Which of 13 films that contain manganese has a net spin moment per atom of 2.502 μB, within 0.040 μB? To answer this, the net spin moment per atom is calculated with PBEsol in the unnamed code for one candidate after another.

Earlier calculations give the density of states near the Fermi level of each candidate, as listed below.

| candidate | crystal structure | film | DOS within 0.2 eV of the Fermi level (states/eV per atom) |
|---|---|---|---|
| Mn5Fe3Ru2B10(100) | – | 7 Å, Ru at the surface | 0.5 |
| Ba2TiMnSe6(10-10) | – | 12 Å, Se at the surface | 0.3 |
| MnCoP(010) | Pnma | 3.4 Å | 0.9 |
| CaMnBi2(100) | P4/nmm | 4.5 Å | 0.5 |
| MnRhSb(110) | half-Heusler | 6.4 Å | 1.0 |
| MnCo2WP2(100) | Pmn2_1 | 5.3 Å | 1.0 |
| LaMnAs(100) | P4/nmm | 10.0 Å | 0.9 |
| MnSe2(001) | – | 9 Å, Se at the surface | 0.6 |
| MnFe2Ni9(0001) | P-3m1 | 12.1 Å | 0.9 |
| Mn2Al3B10(10-11) | – | 10 Å, Mn at the surface | 0.3 |
| Mn3Fe3Sn2(0001) | – | 8 Å, Fe at the surface | 0.9 |
| Mn2Fe3(001) | C2/m | 4.4 Å | 1.3 |
| Mn5Al3Co10Si2(110) | – | 10 Å, Si at the surface | 0.7 |

Since earlier results for films that contain manganese mostly pair a higher density of states near the Fermi level with a larger net spin moment per atom, the density of states near the Fermi level of each candidate serves as a guide to its net spin moment per atom.

The search begins with MnRhSb(110). Its net spin moment per atom is 1.312 μB. This is too low, so the next candidate has a higher density of states near the Fermi level: Mn2Fe3(001), whose density of states near the Fermi level is 1.3 states/eV per atom. It gives 2.502 μB. The result lies within the tolerance, which makes this the crystal the search set out to find.